**Biaxial strain in the (0001) plane required for a target volume per atom in HgZnTe2 (P3m1)**

Which biaxial strain in the (0001) plane brings the volume per atom of HgZnTe2 (P3m1) to 32.6 Å³, within 0.1 Å³? PBE calculations in GPAW are made at several settings to find out. The available settings are limited to -1.5, -0.75, 0, +0.75 and +1.5 %.

Starting at 0 % gives a value of 32.9 Å³.

So far the value was too high. The next setting, -1.5 %, lies on the side indicated by the fact that stretching a crystal usually gives it more volume. Its result was 32.2 Å³.

A linear estimate from the last two results puts the target near -0.64 %. The closest setting is -0.75 %, which gives 32.5 Å³.

The target of 32.6 Å³ is met within the tolerance, and the search is complete.

The complete sequence of runs is given in the following table.

```
strain (%),volume per atom (Å³)
0,32.9
-1.5,32.2
-0.75,32.5
```